This search goes through 11 films with (110) faces, calculating the electron affinity of each in turn with PBE in Quantum ESPRESSO 7.5, until one reaches 2.970 eV within 0.100 eV.

Earlier calculations give the band gap of each candidate:

| candidate | crystal structure | film | band gap (eV) |
|---|---|---|---|
| K2SiF6(110) | – | 12 Å, F at the surface | 6.700 |
| AgBiO2(110) | Pmc2_1 | 7.0 Å | 1.212 |
| BeSiN2(110) | I-42d | 8.6 Å | 2.671 |
| LiZnP(110) | half-Heusler | 10.2 Å | 1.190 |
| AgGaS2(110) | I-42d | 8.2 Å | 1.586 |
| Sr2SeS(110) | P4/mmm | 6.2 Å | 2.669 |
| Ge2N2O(110) | Imm2 | 5.9 Å | 1.405 |
| SrCa2F6(110) | Immm | 13.0 Å | 6.478 |
| Cs2PtBr6(110) | – | 8 Å, Br at the surface | 1.668 |
| InN(110) | zinc blende | 8.9 Å | 0.425 |
| B7As2P5(110) | – | 11 Å, As at the surface | 0.346 |

The choice is guided by earlier results for films with (110) faces: where the band gap is larger, the electron affinity is mostly smaller.

Starting with AgBiO2(110) gives 2.745 eV. That is too low, so a crystal with a smaller band gap is next: LiZnP(110), whose band gap is 1.190 eV. It gives 2.957 eV. This is the crystal that was looked for. It meets 2.970 eV, and the search needed two runs.